**Which of the crystals of three elements reaches a target band gap**

Which of 12 crystals of three elements has a band gap of 3.03 eV, within 0.20 eV? The band gap is calculated for one candidate at a time, with HSE06@PBE in GPAW. The crystal structures had been relaxed with PBE before these calculations.

The table below lists the mean atomic mass of each candidate, which is already known.

| candidate | mean atomic mass (u) |
|---|---|
| LiTeH (Pmc2_1) | 45 |
| SiGe3C4 (P-43m) | 37 |
| Al3InO6 (R3) | 29 |
| Rb2IBr (P4/mmm) | 94 |
| Ga3AsP2 (C222) | 58 |
| Ba2ZnS3 (Pnma) | 73 |
| Al3BAs4 (P-43m) | 49 |
| MgZn3Se4 (P-43m) | 67 |
| CaSiO3 (R-3c) | 23 |
| Al2BiSb (P-4m2) | 96 |
| Mg3Cd5O8 (Pm) | 48 |
| HfSiO4 (Cmmm) | 45 |

The choice here is guided by earlier results for crystals of three elements: a higher mean atomic mass mostly comes with a smaller band gap.

The first candidate is Mg3Cd5O8, and its band gap comes out as 1.90 eV. This is too low, so a crystal with a lower mean atomic mass is tried next: Al3InO6, whose mean atomic mass is 29 u. It gives 5.18 eV. This is too high, so a crystal with a higher mean atomic mass is tried next: LiTeH, whose mean atomic mass is 45 u. It gives 2.90 eV. The result is close enough to 3.03 eV, so this crystal is the one the search was looking for.